The task is to find one of 12 films with (11-20) faces whose surface energy is 1.185 J/m², within 0.090 J/m². The surface energy is obtained from calculations with r2SCAN in the unnamed plane-wave code, made for a single candidate at a time. Previous calculations have already established the mean nearest-neighbour distance of the candidates, and these values are listed here.

\begin{tabular}{lrrr}
\hline
candidate & crystal structure & film & mean nearest-neighbour distance (Å) \\
\hline
TiAl2W3C2(11-20) & P3m1 & 7.5 Å & 2.2142 \\
Zn2BeSe2S(11-20) & P3m1 & 3.8 Å & 2.1989 \\
AlGa4As5(11-20) & R3m & 6.0 Å & 2.4380 \\
Al4SbAsP2(11-20) & R3m & 8.1 Å & 2.3891 \\
In3AsP2(11-20) & P3m1 & 4.2 Å & 2.5100 \\
Ta2BP(11-20) & R-3m & 10.0 Å & 2.2857 \\
BaAgBi(11-20) & P6\_3/mmc & 7.4 Å & 3.0254 \\
NbMoN2(11-20) & P3m1 & 7.3 Å & 2.0939 \\
BN(11-20) & wurtzite & 12.8 Å & 1.5203 \\
Cd5TeSeS3(11-20) & R3m & 8.5 Å & 2.5422 \\
GaHgSbTe(11-20) & R3m & 6.6 Å & 2.6595 \\
Si3C(11-20) & R3m & 4.9 Å & 1.9724 \\
\hline
\end{tabular}

Earlier results for films with (11-20) faces show that those with a larger mean nearest-neighbour distance mostly have a lower surface energy. This guides the choice among the candidates.

The search starts with BN(11-20), and the result is 2.389 J/m².

As the last result is too high, we move to Si3C(11-20), whose mean nearest-neighbour distance is larger at 1.9724 Å, and obtain 1.204 J/m².

That agrees with 1.185 J/m² within the tolerance, so this crystal is the one we were looking for.